The search concerns 14 crystals with the fluorite structure, and the goal is a minimum optical phonon frequency of 100.3 cm⁻¹, within 20.0 cm⁻¹. With r2SCAN in the unnamed plane-wave code, the candidates are calculated one at a time. Values of the mean nearest-neighbour distance, known from earlier calculations, are available for all candidates and are gathered below.

| candidate | mean nearest-neighbour distance (Å) |
|---|---|
| PtSi2 | 2.50 |
| CaF2 | 2.36 |
| LaH2 | 2.45 |
| SrF2 | 2.51 |
| ThO2 | 2.43 |
| RuSi2 | 2.44 |
| MgF2 | 2.13 |
| HgF2 | 2.40 |
| PtPb2 | 2.93 |
| BaF2 | 2.68 |
| NbH2 | 1.97 |
| ZrO2 | 2.20 |
| CdF2 | 2.33 |
| CoSi2 | 2.30 |

Within crystals with the fluorite structure, earlier results show the minimum optical phonon frequency mostly falling as the mean nearest-neighbour distance rises, so that a larger mean nearest-neighbour distance points to a lower minimum optical phonon frequency. This guides the selection.

We begin with CdF2, which gives 223.7 cm⁻¹. The result lies above the target. The next candidate therefore has a larger mean nearest-neighbour distance, namely RuSi2 at 2.44 Å, and gives 257.4 cm⁻¹. With RuSi2, the result departs from the target rather than approaching it. This shows that the mean nearest-neighbour distance is not all that matters, and the search continues. Since the value exceeds the target, the search moves to SrF2, whose mean nearest-neighbour distance of 2.51 Å is larger. Its result is 221.7 cm⁻¹. Fitting a straight line to the last two results gives about 2.75 Å as the mean nearest-neighbour distance for the target. With 2.68 Å, BaF2 is the nearest candidate left, and it comes out at 184.6 cm⁻¹. With the last value too high, PtPb2 is taken next, as its mean nearest-neighbour distance (2.93 Å) is larger. The calculation yields 91.7 cm⁻¹. That matches the target of 100.3 cm⁻¹ within the tolerance, so this is the crystal that was looked for.